Using PBE+D2 in Quantum ESPRESSO 7.5, we work through 12 crystals of two elements, one at a time, in search of a volume per atom of 10.0 Å³ within 1.0 Å³.

The table below lists the known mean atomic mass of every candidate.

| candidate | mean atomic mass (u) |
|---|---|
| MoSi2 (P6_222) | 50.71 |
| SiC (zinc blende) | 20.05 |
| Rb2S (antifluorite) | 67.67 |
| Rb2Te (antifluorite) | 99.51 |
| MnCl2 (CdI2 type) | 41.95 |
| SiGe (zinc blende) | 50.36 |
| MoN (rock salt) | 54.98 |
| ZrS2 (CdI2 type) | 51.78 |
| Cr2Te3 (R-3) | 97.36 |
| Li2Se (antifluorite) | 30.95 |
| SrH2 (fluorite) | 29.88 |
| MoP (WC type) | 63.46 |

For crystals of two elements, earlier results link a higher mean atomic mass to a mostly larger volume per atom, and the search relies on this link.

The first candidate is SiGe, and its volume per atom comes out as 20.9 Å³. To bring the result down, we take a crystal with a lower mean atomic mass, namely SrH2 at 29.88 u. Its result is 16.3 Å³. This is too high, so we turn to a crystal with a lower mean atomic mass: SiC, with 20.05 u, which gives 10.3 Å³. This crystal meets the target of 10.0 Å³, and the search stops.